## Finding the right strain along [010] under uniaxial stress for the uniaxial stress of AlIn3AsP3 (Aem2)

You wanted to know what strain along [010] under uniaxial stress brings the uniaxial stress of AlIn3AsP3 (Aem2) to -0.4 GPa, give or take 0.1 GPa. I ran SevenNet-0 calculations in SevenNet to find out. We can run at -1, -0.5, +0.5 and +1 %, but not at anything in between or beyond those.

A first calculation at +1 % came out at 0.7 GPa. So far the value had come out too high. As more stretching needs more tensile stress, the sensible next step was +0.5 %, and that run gave 0.4 GPa. A linear estimate from the last two points puts the target at roughly -0.83 %, so the next run was at -1 %, the closest available setting, giving -0.7 GPa. Drawing a straight line through the last two results gives about -0.59 % for the target. The closest setting I could use was -0.5 %, and there the result was -0.4 GPa. That falls within the tolerance, so no further runs were needed.